# Choosing the pressure to tune the volume per atom of YAlInN3 (Imm2)

At which pressure does the volume per atom of YAlInN3 (Imm2) reach 11.34 Å³, within 0.04 Å³? Calculations with PET-OMAD-S in UPET answer this. The possible settings are 0, 4, 8 and 16 GPa, and no others.

Starting at 0 GPa, we obtain 11.80 Å³. The current value is too high. Pressure lowers the volume per atom, so 4 GPa is the next choice, and it gives 11.54 Å³. A linear estimate from the last two runs puts the target at about 7.1 GPa, so we run the closest setting, 8 GPa, and get 11.32 Å³. The result is within tolerance, which ends the search after three runs.